This search looked among 12 crystals with the rock-salt structure for one with a maximum zone-centre phonon frequency without LO shift of 364.66 cm⁻¹, within 20.00 cm⁻¹. Candidates were calculated one after another using PBEsol in GPAW 26.7.0. For each candidate, the volume per atom from earlier calculations is given here.

| candidate | volume per atom (Å³) |
|---|---|
| BaS | 31.993 |
| TaC | 10.965 |
| HfC | 12.312 |
| BaTe | 42.026 |
| WC | 10.258 |
| VH | 7.487 |
| NiO | 8.725 |
| BaO | 21.006 |
| SrO | 16.906 |
| InC | 13.448 |
| ScN | 11.123 |
| BaSe | 35.372 |

Candidates were chosen using a trend seen in earlier results for crystals with the rock-salt structure, where a larger volume per atom mostly came with a lower maximum zone-centre phonon frequency without LO shift.

1. BaSe was taken as the first candidate. Its maximum zone-centre phonon frequency without LO shift was 107.94 cm⁻¹.
2. Being too low, this pointed to a crystal with a smaller volume per atom. The choice was BaO, with 21.006 Å³, and it gave 94.94 cm⁻¹.
3. Against expectation from the volume per atom, the result for BaO moved away from the target. The search continued with other candidates. To raise the value, a smaller volume per atom was needed. WC, with a volume per atom of 10.258 Å³, came next and gave 422.48 cm⁻¹.
4. A straight line through the last two results put the target at a volume per atom of about 12.155 Å³. Of the crystals left, HfC came nearest (12.312 Å³), and it gave 455.23 cm⁻¹.
5. The result for HfC moved away from the target, against the rule of thumb, so the volume per atom was not all that mattered. The search continued. To bring the value down, a larger volume per atom was needed. SrO, with a volume per atom of 16.906 Å³, came next and gave 209.15 cm⁻¹.
6. A linear estimate from the last two results placed the target near a volume per atom of 14.003 Å³. The closest remaining candidate was InC, at 13.448 Å³, which gave 356.01 cm⁻¹.

This was the crystal that had been looked for, and the search ended after six runs.